AlGa2InAs4 (Pm): the strain along [010] under uniaxial stress that gives a chosen volume per atom

This search looks for the strain along [010] under uniaxial stress that gives AlGa2InAs4 (Pm) a volume per atom of 24.26 Å³, within 0.01 Å³. All runs use PBEsol in GPAW 26.7.0. Calculations can be done for 0, +0.8, +1.6 and +2.4 % and for no other settings.

At 0 %, the first calculation gives 24.16 Å³. Current value: too low. Since stretching a crystal usually gives it more volume, the search moves toward +0.8 %. The run at +0.8 % gives 24.25 Å³. The target was 24.26 Å³. This result is within the tolerance. No further runs are needed.